### Solving for the pressure at which MnBi (NiAs type) reaches a target density

The target is a density of 10.60 g/cm³ for MnBi (NiAs type), within 0.04 g/cm³. The setting to vary is the pressure. Each run uses PBEsol in SIESTA 5.4.2. The available settings are 0, 1.5, 3, 4.5 and 6 GPa. No others can be used.

The search begins at 1.5 GPa. This gives 10.04 g/cm³. The value so far is too low. We know that pressure raises the density. The next setting is therefore 3 GPa. It gives 10.25 g/cm³. Draw a straight line through the last two points. It meets the target near 5.5 GPa. At 6 GPa, the closest setting, we get 10.61 g/cm³. This matches the target of 10.60 g/cm³ within the tolerance. The search ends after three runs.